This record asks which of 10 films that contain oxygen has an ionisation energy of 3.484 eV, to within 0.200 eV. The ionisation energy is calculated for one candidate at a time with HSE06@PBE in GPAW. Geometry relaxation was done separately with r2SCAN, and the resulting structures were used as they stood. For each candidate, the band gap is already known from earlier calculations and is given here.

\begin{tabular}{lrrr}
\hline
candidate & crystal structure & film & band gap (eV) \\
\hline
BaO(001) & rock salt & 13.7 Å & 3.35 \\
CsO(010) & Immm & 12.7 Å & 2.57 \\
Na2TeO3(100) & Pma2 & 21.2 Å & 3.70 \\
La2SO2(11-20) & P-3m1 & 6.0 Å & 3.35 \\
Ag2CO3(001) & P2\_1/m & 4.9 Å & 2.90 \\
BSbO4(100) & I-4 & 4.8 Å & 5.38 \\
Ga2O3(100) & C2/m & 11.9 Å & 3.94 \\
In2O3(0001) & R-3c & 9.7 Å & 2.80 \\
LiBO2(010) & P2\_1/c & 4.4 Å & 7.07 \\
Ca2PbO4(010) & Pbam & 9.7 Å & 2.92 \\
\hline
\end{tabular}

The choice was guided by earlier results for films that contain oxygen: where the band gap is larger, the ionisation energy is mostly higher as well.

1. The search begins with Na2TeO3(100), whose ionisation energy comes out at 4.901 eV.
2. With the result too high, the next choice is CsO(010), which has a smaller band gap (2.57 eV). The calculation gives 3.550 eV.

The result lies within the tolerance, which makes this the crystal being looked for.